### A search over crystals of space group I-4m2 that contain chlorine for a given band gap

The question here is which of 9 crystals of space group I-4m2 that contain chlorine has a band gap of 2.6 eV, within 0.1 eV. The band gap is calculated with PBEsol in Quantum ESPRESSO, one candidate at a time. For reference, these are the formation energies of the candidates, known from earlier calculations:

| candidate | formation energy (eV/atom) |
|---|---|
| ZrBN2Cl | -1.2349 |
| Mg4SbNCl2 | -0.8701 |
| Mg4PNCl2 | -1.0409 |
| HfBN2Cl | -1.2674 |
| ZrAsN2Cl | -0.3840 |
| Mg4AsNCl2 | -1.0083 |
| ZrVN2Cl | -0.9735 |
| Cu2AgCl3 | -0.4078 |
| Au4NCl | 0.5835 |

What helps here is that, for crystals of space group I-4m2 that contain chlorine, earlier results show a higher formation energy mostly going with a smaller band gap. I picked candidates on that basis. The first calculation, for Mg4AsNCl2, gave 1.2 eV. Too low, so the search moved to a lower formation energy. The next candidate, HfBN2Cl with -1.2674 eV/atom, gave 2.9 eV. Drawing a straight line through the last two results, the target should lie near a formation energy of -1.2217 eV/atom. The closest remaining candidate is ZrBN2Cl (-1.2349 eV/atom), which gave 2.6 eV. Since that is close enough to 2.6 eV, this crystal is the one the search was meant to find, and the search ends after three runs.